A hunt through crystals that contain zinc for a given maximum atomic spin moment

Can one of 15 crystals that contain zinc reach a maximum atomic spin moment of 4.6 μB? A match within 0.2 μB counts. We test candidates one after another with PBE+U, run in VASP.

Earlier calculations give the volume per atom of each candidate. The table lists them.

```json
[
  {"candidate": "Eu3Zn10Rh", "structure": "Pmmm", "volume per atom (Å³)": 21.54},
  {"candidate": "Mn4ZnFe3O12", "structure": "R-3", "volume per atom (Å³)": 10.48},
  {"candidate": "Zn3Fe4Co5O16", "structure": "P-4m2", "volume per atom (Å³)": 10.35},
  {"candidate": "MgZn3Fe8O16", "structure": "P-4m2", "volume per atom (Å³)": 11.11},
  {"candidate": "Gd4Zn5Ge6", "structure": "Cmc2_1", "volume per atom (Å³)": 20.74},
  {"candidate": "Eu2Zn3Ge", "structure": "Pmc2_1", "volume per atom (Å³)": 23.02},
  {"candidate": "Li2V3ZnO8", "structure": "P31c", "volume per atom (Å³)": 10.55},
  {"candidate": "Eu5Zn3Cd2", "structure": "P4/mmm", "volume per atom (Å³)": 29.75},
  {"candidate": "Zn4Co3NiO8", "structure": "Cm", "volume per atom (Å³)": 12.30},
  {"candidate": "ZnNi2P2O8", "structure": "Fddd", "volume per atom (Å³)": 11.43},
  {"candidate": "Rb3Mn2ZnF9", "structure": "P6_3/mmc", "volume per atom (Å³)": 16.17},
  {"candidate": "Na2ZnCoF7", "structure": "Ima2", "volume per atom (Å³)": 13.09},
  {"candidate": "CaZnNiF6", "structure": "P-31c", "volume per atom (Å³)": 13.32},
  {"candidate": "LiVZnF6", "structure": "P4_2nm", "volume per atom (Å³)": 11.70},
  {"candidate": "ScV3ZnO8", "structure": "Cc", "volume per atom (Å³)": 11.46}
]
```

Among crystals that contain zinc, a larger volume per atom mostly goes with a larger maximum atomic spin moment, according to earlier results. The search uses this to pick the next candidate.

1. The first candidate is Li2V3ZnO8. Its maximum atomic spin moment comes out at 1.0 μB.
2. The result is below the target. We turn to a crystal with a larger volume per atom: Gd4Zn5Ge6, at 20.74 Å³. Its result is 6.9 μB.
3. Fitting a straight line to the last two results gives a volume per atom of about 16.77 Å³. So Rb3Mn2ZnF9 is next, at 16.17 Å³. Its result is 4.7 μB.

That matches the target of 4.6 μB. The search ends here, after three runs.